# A search of crystals that contain yttrium for a given maximum zone-centre phonon frequency without LO shift

Among 11 crystals that contain yttrium, one is to be found whose maximum zone-centre phonon frequency without LO shift equals 659.64 cm⁻¹ within a tolerance of 20.00 cm⁻¹. The candidates are calculated one after another, with PET-MAD-S 1.6 in UPET. Below, each candidate is listed together with its known mean atomic mass.

\begin{tabular}{lrr}
\hline
candidate & structure & mean atomic mass (u) \\
\hline
Y2ScInN4 & I-4m2 & 49.2 \\
YB6 & Pm-3m & 22.0 \\
YAl4InN6 & P3m1 & 33.0 \\
Y2ScInN4 & P2/m & 49.2 \\
LiY2Zn8In & Pmmm & 68.6 \\
Y4Al4SiGe3 & Amm2 & 59.1 \\
YSc2InP4 & I4/mmm & 52.2 \\
YMgScOs & F-43m & 87.1 \\
Ca2Y2P2C & P-6m2 & 47.4 \\
Y6ScInN8 & P2/m & 50.3 \\
YAl3In4N8 & Cm & 46.3 \\
\hline
\end{tabular}

Earlier results for crystals that contain yttrium show that those with a higher mean atomic mass mostly have a lower maximum zone-centre phonon frequency without LO shift. This is used to guide the choice of the next candidate.

The first candidate is Ca2Y2P2C, and its maximum zone-centre phonon frequency without LO shift is found to be 441.15 cm⁻¹. A value below the target calls for a crystal with a lower mean atomic mass. The choice falls on YAl4InN6 (33.0 u), which yields 846.28 cm⁻¹. Drawing a straight line through the two most recent results places the target near a mean atomic mass of 39.6 u. The candidate closest to this is YAl3In4N8 (46.3 u), which yields 739.55 cm⁻¹. On the basis of the results obtained and the rule used to guide the search, the required crystal is expected to have a mean atomic mass between 46.3 u and 47.4 u. None of the candidates not yet calculated falls within this interval. The closest value found is that of YAl3In4N8, 739.55 cm⁻¹, and the search is therefore ended after three runs.